Search over share of P replaced by Sb for a target density in Na3P (I4/mmm)

Calculations with PBEsol in Quantum ESPRESSO serve to locate the share of P replaced by Sb at which Na3P (I4/mmm) reaches a density of 2.55 g/cm³, within 0.07 g/cm³. The available settings were limited to 0, 33.3, 66.7 and 100 %.

A first run is made at 0 % and gives 1.99 g/cm³.

A value below the target came from the very first run, which used an extreme setting. Only the settings on the opposite side are left, and 33.3 % is tried next, giving 2.40 g/cm³.

The direction was right, the distance not. At 66.7 %, further on, the result is 2.73 g/cm³.

Since the target of 2.55 g/cm³ falls between the results for 33.3 % and 66.7 %, and no setting lies between these two, no run can meet the tolerance. Setting 33.3 % gives the closest value, 2.40 g/cm³. Interpolating linearly, the target would be reached at about 48 %.